The question is which of 11 crystals of space group Imm2 has a minimum direct gap of 1.211 eV, within 0.070 eV. The minimum direct gap is calculated for one candidate at a time with SCAN in GPAW. Before these calculations, all structures were relaxed with PBE. Already known for all candidates is the mean atomic mass. It appears in the table.

```json
[
  {"candidate": "AlGa2P3", "mean atomic mass (u)": 43.23},
  {"candidate": "Sc2GeTe3Se", "mean atomic mass (u)": 89.19},
  {"candidate": "Al3As2P", "mean atomic mass (u)": 43.63},
  {"candidate": "AlIn4P5", "mean atomic mass (u)": 64.11},
  {"candidate": "AlGa4P5", "mean atomic mass (u)": 46.07},
  {"candidate": "NaLiSi2", "mean atomic mass (u)": 21.52},
  {"candidate": "Ga4InAs5", "mean atomic mass (u)": 76.83},
  {"candidate": "Na2Bi2SeS3", "mean atomic mass (u)": 79.89},
  {"candidate": "AlGa2Sb3", "mean atomic mass (u)": 88.62},
  {"candidate": "AlGa2As2P", "mean atomic mass (u)": 57.87},
  {"candidate": "AlGa2As3", "mean atomic mass (u)": 65.20}
]
```

Among crystals of space group Imm2, a higher mean atomic mass mostly goes with a smaller minimum direct gap. This rule comes from earlier results. It is used to pick the next candidate. Candidate one is AlGa2As3. The calculated value is 1.019 eV. The target is higher. Hence AlGa2As2P is tried, whose mean atomic mass is lower at 57.87 u. Its value is 1.303 eV. The last two results, joined by a straight line, suggest a mean atomic mass of about 60.24 u. Among those left, AlIn4P5 (64.11 u) is closest, and it gives 1.206 eV. This crystal is the one that was looked for.